Finding the pressure at which NiSi2 (fluorite) reaches a target change in volume per atom

At which pressure does the change in volume per atom of NiSi2 (fluorite) come to −1.35 %, within 0.20 %? This is determined with PBEsol in the unnamed plane-wave code. Calculations are available only at 2, 4, 6 and 8 GPa.

Starting at 8 GPa, the result is −4.43 %. The value from the first run, made at an extreme setting, is below the target. The search therefore moves to the settings on one side, starting with 6 GPa, which gives −3.42 %. A straight line through the last two runs reaches the target at about 1.9 GPa. The nearest available setting, 2 GPa, gives −1.22 %. This is within tolerance of the target, and the search ends.